Problem: at which strain along [100] under uniaxial stress does the volume per atom of ReMo3S8 (Imm2) reach 17.027 Å³, within 0.020 Å³? I answer this with PBE+D3(BJ) calculations in VASP 6.6.1. For the calculations, I am limited to -2.4, -1.2, 0, +1.2 and +2.4 %.

A first run at 0 % yields 17.155 Å³. So far the value is too high. From physics, stretching a crystal usually gives it more volume. I therefore continue with -1.2 %, and the result is 17.038 Å³. That is close enough to the target of 17.027 Å³, and I stop.